## Determination of the pressure that gave BN (P6_3/mmc) the wanted lattice parameter c

Calculations with LDA in CP2K were run to find the pressure that brought the lattice parameter c of BN (P6_3/mmc) to 6.30 Å within 0.03 Å. Runs were possible only at 0, 1.5, 3 and 4.5 GPa.

Run one was done at 0 GPa and gave 6.55 Å.

The last result was too high. The next setting, 1.5 GPa, was chosen on the side indicated by the fact that pressure usually shortens the lattice parameters. It gave 6.29 Å. This satisfied the target value, 6.30 Å, within the tolerance. The search was stopped after two runs.